## Screening of crystals of space group Imm2 by transverse speed of sound

The question addressed was which of 12 crystals of space group Imm2 would have a transverse speed of sound of 6.8 km/s with a tolerance of 0.1 km/s. Calculations with PBE in VASP 6.6.1 were performed on one candidate at a time.

The mean atomic mass of each candidate was already known and is listed in the following table.

| candidate | mean atomic mass (u) |
|---|---|
| GaIn2Sb3 | 110.77 |
| Al3SbAsP | 51.43 |
| In3SbAsP | 95.35 |
| Ga3SbAsP | 72.80 |
| SiC | 20.05 |
| Al2BAs2P | 40.93 |
| ZnHg2Te3 | 141.56 |
| Ga2InP3 | 57.86 |
| GaIn2As2P | 80.03 |
| Ga5Sb2As2P | 77.30 |
| Al2In3Sb3As2 | 91.35 |
| SiSn | 73.40 |

Earlier results for crystals of space group Imm2 showed that those with a higher mean atomic mass mostly had a lower transverse speed of sound, and this guided the choice of candidates.

1. The first candidate was Ga2InP3, whose transverse speed of sound came out as 3.2 km/s.
2. To raise the result, a candidate with a lower mean atomic mass was selected, namely SiC (20.05 u). It gave 6.7 km/s.

This result identified the crystal that had been sought, after two runs.